This section determines which pressure brings the birefringence of NaLiNb2O6 (R3) to -0.035 within 0.001, using PBEsol in VASP. Calculations are available only at 0, 1.5, 3, 4.5 and 6 GPa.

The search starts at 0 GPa, where the result is -0.058. A value that is too low at the extreme setting of the range leaves only one direction open. The search continued with 3 GPa and obtained -0.044. A linear estimate from the last two runs places the target near 4.9 GPa. The closest setting that can be used is 4.5 GPa, and it yields -0.039. A straight line through the last two runs reaches the target at about 5.7 GPa. The nearest available setting is 6 GPa, which gives -0.035. This meets the target -0.035 within the tolerance, and no further run is needed.